# The density of crystals of four elements and how to select by it

Consider 14 crystals of four elements. Using LDA in VASP 6.6.1, we calculate the density candidate by candidate until one reaches 4.88 g/cm³ within 0.40 g/cm³.

The table below gives the mean atomic mass of each candidate, which is known in advance.

| candidate | structure | mean atomic mass (u) |
|---|---|---|
| CuPdSeO | R3m | 66.2 |
| SrAu2SnO4 | P-3m1 | 83.0 |
| Al2GaInO6 | P-3m1 | 33.5 |
| LiCdAu2Rh4 | Pmmm | 115.6 |
| Si3GeSnC3 | Pm | 39.0 |
| RbTiSeS | Pmm2 | 61.1 |
| B6As2PN3 | P31m | 24.0 |
| NbV8MoSi6 | I-42m | 47.8 |
| Li2NbSbO6 | R-3 | 32.5 |
| Sr2CdWO6 | I4/m | 56.7 |
| InAgAuPd | F-43m | 131.5 |
| Zn2HgSeS2 | Cm | 79.1 |
| GaCo2CuO4 | C2/m | 39.4 |
| LaYCF | R3m | 64.7 |

Among crystals of four elements, earlier results show that a higher mean atomic mass mostly goes with a higher density. This trend helps us decide which candidate to try next. The search opens with Sr2CdWO6, whose density is 7.15 g/cm³. We are above the target and therefore move to a lower mean atomic mass. For Li2NbSbO6, at 32.5 u, we find 5.27 g/cm³. This crystal is therefore the one we were looking for.